Search among crystals that contain scandium for a given maximum zone-centre phonon frequency without LO shift

Which of the 11 crystals that contain scandium has a maximum zone-centre phonon frequency without LO shift of 665.43 cm⁻¹, within 20.00 cm⁻¹, is found by calculating candidates in turn with PET-OMAD-S in UPET 0.3.1. The candidates, with their known mean atomic mass:

| candidate | mean atomic mass (u) |
|---|---|
| Sc2In2BN5 (R3m) | 40.0 |
| YScIn2N4 (Pm) | 52.4 |
| Y2Sc2Al3N7 (Cm) | 31.9 |
| ScAl2InSb4 (Pmm2) | 87.6 |
| ScBN2 (Cm) | 20.9 |
| Sc3HfN4 (Pm-3m) | 46.2 |
| YSc2AlN4 (I4/mmm) | 32.7 |
| MgScAg2 (Heusler) | 71.3 |
| ScAl2Ga4SbN8 (I-4m2) | 38.2 |
| YSc2N3 (P-3m1) | 36.8 |
| ScN (rock salt) | 29.5 |

For crystals that contain scandium, earlier results indicate that the maximum zone-centre phonon frequency without LO shift is mostly lower where the mean atomic mass is higher. The choice of candidates follows this trend. The search begins with MgScAg2, which gives 240.32 cm⁻¹. The last result is too low, so the next candidate has a lower mean atomic mass: YScIn2N4, with 52.4 u. It gives 607.83 cm⁻¹. From the last two results, a straight line places the target near a mean atomic mass of 49.4 u. Nearest among those left: Sc3HfN4 (46.2 u). Result: 544.15 cm⁻¹. The rule of thumb fails for Sc3HfN4, whose result moved away from the target. So the mean atomic mass is not sufficient as a guide, and the search proceeds. Since the value is below the target, we move to a lower mean atomic mass and take Sc2In2BN5, whose mean atomic mass is 40.0 u. The result is 676.40 cm⁻¹. Sc2In2BN5 meets the target with 676.40 cm⁻¹, after four runs.